Searching crystals with the rock-salt structure for a wanted longitudinal speed of sound

Question: which of these 11 crystals with the rock-salt structure reaches a longitudinal speed of sound of 5.74 km/s, within 0.30 km/s? We answer it with RPBE in VASP, one candidate per run.

Earlier calculations provide one more number per candidate, the mean nearest-neighbour distance. See the table.

| candidate | mean nearest-neighbour distance (Å) |
|---|---|
| ScN | 2.28 |
| YS | 2.79 |
| AlN | 2.05 |
| CrN | 2.10 |
| TiN | 2.14 |
| PbS | 3.03 |
| SnTe | 3.24 |
| ZrN | 2.31 |
| HfN | 2.28 |
| PbTe | 3.32 |
| GeTe | 3.04 |

This rule holds for crystals with the rock-salt structure in earlier results: if the mean nearest-neighbour distance is larger, the longitudinal speed of sound is mostly lower. It guides the search. Candidate 1 is ScN. We get a longitudinal speed of sound of 9.58 km/s. The value is above the target. So the next crystal should have a larger mean nearest-neighbour distance. PbS has 3.03 Å, and it gives 3.51 km/s. From the last two points, a straight line suggests a mean nearest-neighbour distance near 2.75 Å. We take YS, which has 2.79 Å. The result is 5.53 km/s. This matches the target of 5.74 km/s. The search ends here.